### Finding the right minimum direct gap among crystals of space group I4/mcm

Which of 9 crystals of space group I4/mcm has a minimum direct gap of 4.3 eV, within 0.2 eV? We calculate the minimum direct gap with r2SCAN in VASP, one candidate at a time. The table below gives the known mean atomic mass of each candidate.

| candidate | mean atomic mass (u) |
|---|---|
| InAgSe2 | 95 |
| LaAlO3 | 43 |
| HfPbO3 | 87 |
| InSe | 97 |
| KInTe2 | 102 |
| KHF2 | 20 |
| RbInTe2 | 114 |
| Cs3ZnBr5 | 96 |
| AlTlTe2 | 122 |

We can lean on earlier results for crystals of space group I4/mcm. In those, crystals with a higher mean atomic mass mostly had a smaller minimum direct gap. The choice follows this trend.

First candidate: AlTlTe2. Its minimum direct gap is 1.0 eV. We are below the target. So we look for a lower mean atomic mass. HfPbO3, at 87 u, gives 2.8 eV. Too low. The next candidate should have a lower mean atomic mass. We choose LaAlO3, whose mean atomic mass is 43 u, and get 4.2 eV. The calculation for LaAlO3 gives 4.2 eV, which meets the target. The search took three runs.